The question is at which pressure the density of InCdCuO3 (P3m1) reaches 8.529 g/cm³, within 0.050 g/cm³. Calculations with PBEsol in Quantum ESPRESSO 7.5 answer it. Runs are possible only at the following settings: 0, 5, 10, 15 and 20 GPa.

Run 1: 0 GPa. Result: 7.769 g/cm³. The last result was too low. It follows from physics that pressure raises the density. The search accordingly proceeds to 5 GPa. The run gives 8.055 g/cm³.

A straight line through the last two runs reaches the target at about 13.3 GPa. The nearest available setting is 15 GPa. It gives 8.515 g/cm³. The condition is fulfilled. No further runs are needed.